Searching among crystals that contain aluminium for a given density

Task: among 11 crystals that contain aluminium, find one with a density of 6.057 g/cm³ ± 0.100 g/cm³. Each candidate is calculated separately with r2SCAN in VASP 6.6.1.

The candidates and their known mean atomic mass:

| candidate | structure | mean atomic mass (u) |
|---|---|---|
| Al3Sb2P | Imm2 | 59 |
| Al3NiCuIr | Cmcm | 66 |
| TiAl6Co | P-6m2 | 34 |
| Al2Pb | I4/mmm | 87 |
| Al3Ga2InN6 | P31m | 35 |
| Al3InAs4 | P2/m | 62 |
| AlGa3Te2Se2S2 | P1 | 71 |
| Al2In4Sb3N3 | P3m1 | 77 |
| Al2B6AsP7 | P3m1 | 26 |
| Al5GaSb2As4 | Cm | 62 |
| AlB3As4 | Amm2 | 45 |

Guide for the choice: in earlier results for crystals that contain aluminium, the density was mostly higher where the mean atomic mass was higher.

1. AlB3As4 comes first and gives 4.645 g/cm³.
2. The value falls short of the target, so the next candidate has a higher mean atomic mass. Al3InAs4, at 62 u, gives 5.282 g/cm³.
3. Linear estimate: mean atomic mass ≈ 83 u. Closest remaining candidate: Al2Pb, at 87 u. Result: 6.582 g/cm³.
4. A straight line through the last two results puts the target at a mean atomic mass of about 77 u. Nearest among the rest is Al2In4Sb3N3 (77 u), which gives 6.037 g/cm³.

The crystal fits the target 6.057 g/cm³. The search is finished.